Using Quantum ESPRESSO with PBEsol, we search for the biaxial strain in the (0001) plane at which the mean nearest-neighbour distance of Cu2Ir (CdI2 type) equals 2.517 Å within 0.002 Å. The runs are restricted to -4.5, -3, -1.5 and 0 %, and no other settings can be used.

At -1.5 %, the first calculation gives 2.527 Å.

Our value is too high. It is known that stretching a crystal usually moves its atoms apart, so the search continues with -3 %. This gives 2.517 Å.

The target of 2.517 Å is met within the tolerance, and the search ends here.